Using rigid-ion Morse in LAMMPS, we look for the pressure at which the lattice parameter a of ZrSi2GeO8 (C2/m) comes to 8.706 Å, with a tolerance of 0.004 Å. Only the settings 0, 2, 4, 6 and 8 GPa are open to us for calculations.

We start at 0 GPa and obtain 8.768 Å. The current value is too high, and pressure usually shortens the lattice parameters. The next setting is therefore 4 GPa. It returns 8.725 Å. We fit a straight line to the last two runs and find the target at roughly 5.8 GPa. Running at 6 GPa, the nearest available setting, gives 8.704 Å. The search stops here, with three runs in total, because this value matches 8.706 Å closely enough.